Which of the films that contain gallium has the wanted surface energy

The task is to find, among 9 films that contain gallium, one with a surface energy of 0.47 J/m², to within 0.07 J/m². Each candidate is calculated separately with PBEsol in VASP 6.6.1. The table below lists the mean nearest-neighbour distance of each candidate, taken from earlier calculations.

```
candidate        crystal structure    film  mean nearest-neighbour distance (Å)
Ga2AsN(010)                     Cm   5.3 Å                               2.0238
GaInO3(0001)                   R-3  14.1 Å                               1.9875
GaCuSe2(110)                 I-42d   4.0 Å                               2.3395
AlGaO3(10-11)                  R-3  12.1 Å                               1.8363
MgGaN(100)                  P4/nmm   4.8 Å                               1.9138
GaAl3N4(100)                Pmn2_1   4.7 Å                               1.8333
AlGaCu2O4(001)                Pnnm   5.8 Å                               1.8287
Al3Ga2As4P(100)              I-4m2   6.0 Å                               2.4183
GaFe3(0001)               P6_3/mmc   6.2 Å                               2.4782
```

Within films that contain gallium, the surface energy has mostly been lower where the mean nearest-neighbour distance is larger, according to earlier results. This rule, limited to films that contain gallium, steers the choice of candidates.

The first calculation, for GaInO3(0001), gives a surface energy of 1.20 J/m². The value is too high. A larger mean nearest-neighbour distance should help, so GaCuSe2(110) (2.3395 Å) is next. Its result is 0.36 J/m². The result falls short, and the next choice is Ga2AsN(010), whose mean nearest-neighbour distance of 2.0238 Å is smaller. It yields 0.86 J/m². The search stops here without a result. Applied to the results so far, the rule used in this search narrows the mean nearest-neighbour distance of the wanted crystal to the interval from 2.0238 Å to 2.3395 Å. No untried candidate lies in that interval. The closest computed value is 0.36 J/m², which is that of GaCuSe2(110).